**Which pressure gives Pb2TeS (P4/nmm) the minimum direct gap we want**

You want to know what pressure brings the minimum direct gap of Pb2TeS (P4/nmm) to 0.42 eV, give or take 0.01 eV. I find out with r2SCAN in GPAW. Keep in mind that the setup allows 0, 1.5, 3 and 4.5 GPa and nothing else.

I start at 4.5 GPa and get 0.27 eV. A value below the target came from the very first run, which used an extreme setting. Only the settings on the opposite side are left, and 3 GPa is tried next, giving 0.34 eV. A straight line through the last two runs reaches the target at about 1.3 GPa. The nearest setting available is 1.5 GPa, and it gives 0.42 eV. This lies within the tolerance, so I stop the search.